Target: a minimum direct gap of 1.31 eV for Mo2Te3S (single layer), within 0.02 eV. The biaxial strain in its plane is varied, and each run is calculated with HSE06@PBE in GPAW 26.7.0. The calculations use structures relaxed with r2SCAN. The available settings are limited to 0, +1.2, +2.4 and +4.8 %.

A first run at 0 % gives 1.53 eV. With the value of the first run too high at the extreme setting, the search can proceed in one direction only. It continues with +2.4 %, giving 1.30 eV.

With the target of 1.31 eV met within tolerance, no further run is needed. The search took two runs. Between the runs, the interpolated setting for exactly 1.31 eV is about +2.30 %.